Searching films that contain tantalum for a wanted density of states near the Fermi level

Target: a density of states near the Fermi level of 0.89 states/eV per atom, within 0.02 states/eV per atom, among 12 films that contain tantalum. Each candidate is calculated separately with PBE in the unnamed code.

The table lists the mean nearest-neighbour distance of each candidate, known from previous calculations.

| candidate | crystal structure | film | mean nearest-neighbour distance (Å) |
|---|---|---|---|
| Ta2NbGe6(001) | C222 | 20.4 Å | 2.64 |
| TaW2(001) | Fmmm | 13.6 Å | 2.74 |
| TiTaN2(10-10) | P-3m1 | 12.7 Å | 2.14 |
| HfTa2Mo2C5(110) | C2/m | 5.9 Å | 2.03 |
| ZrTaW2Si4(010) | – | 10 Å, Ta at the surface | 2.50 |
| LiZrTa(10-10) | P6_3/mmc | 8.2 Å | 2.69 |
| TaWSi2GeC(100) | – | 8 Å, C at the surface | 2.25 |
| Ti2Ta3Si10(0001) | – | 11 Å, Ti at the surface | 2.58 |
| Ta2NbC3(10-10) | P-3m1 | 8.2 Å | 2.09 |
| ScTaFeCo(110) | P4mm | 6.5 Å | 2.55 |
| HfTa3NbC5(100) | – | 9 Å, Hf at the surface | 2.14 |
| TiTaSi4(110) | C2/m | 10.3 Å | 2.49 |

Among films that contain tantalum, a larger mean nearest-neighbour distance has mostly gone with a higher density of states near the Fermi level in earlier results, so the search uses that as a guide.

First candidate: TiTaN2(10-10). Its density of states near the Fermi level comes out at 0.60 states/eV per atom. Too low. Going to a larger mean nearest-neighbour distance, I picked ZrTaW2Si4(010) (2.50 Å), which gives 0.88 states/eV per atom. That is the one. Finished after two runs.